This study searches for the biaxial strain in the (001) plane that brings the shear modulus of ScAlN2 (P-4m2) to 53.29 GPa, to within 0.50 GPa, using PBEsol calculations in Quantum ESPRESSO 7.5. Only the settings -2.4, -1.6, -0.8 and 0 % were available for the runs.

A first calculation at -0.8 % returns 56.52 GPa. The value is above the target. Since one run alone does not indicate the direction, a second calculation follows at -1.6 %, yielding 53.13 GPa. Since this falls within the tolerance, the search is finished. An interpolation between the calculated points places the exact value of 53.29 GPa at about -1.562 %.